The aim was to find the biaxial strain in the (0001) plane for which the volume per atom of NbReMo2S8 (P3m1) equals 17.806 Å³ within 0.090 Å³. All runs used rev-vdW-DF2 in VASP 6.6.1. Calculations are available only at the following settings: -3, -1.5, 0, +1.5 and +3 %.

The first setting, 0 %, gives a value of 18.068 Å³. Because stretching a crystal usually gives it more volume, a value that is too high indicates on which side the target lies. The next run was therefore made at -1.5 % and yielded 17.617 Å³. Neither -1.5 % nor 0 %, although adjacent and bracketing the target of 17.806 Å³, yields a result within the tolerance. The closest is obtained with -1.5 %, at 17.617 Å³. A linear estimate between the two results gives about -0.9 % for the point at which the target would be met.